## Finding the biaxial strain in the (0001) plane that gives SiC (P3m1) a chosen volume per atom

For SiC (P3m1), the volume per atom should reach 11.02 Å³, give or take 0.03 Å³. The setting varied is the biaxial strain in the (0001) plane, and each run uses MEAM in LAMMPS. Runs are available only at the following settings: 0, +1.2, +2.4 and +3.6 %.

The search starts at 0 %, which gives 10.35 Å³. Going to +2.4 % is the natural next step, because the value is too low and stretching a crystal usually gives it more volume. The run at +2.4 % gives 10.80 Å³. Drawing a straight line through the last two results puts the target near +3.6 %. The closest setting on offer is +3.6 %, and it gives 11.02 Å³. The result lies within the tolerance, and the search is finished.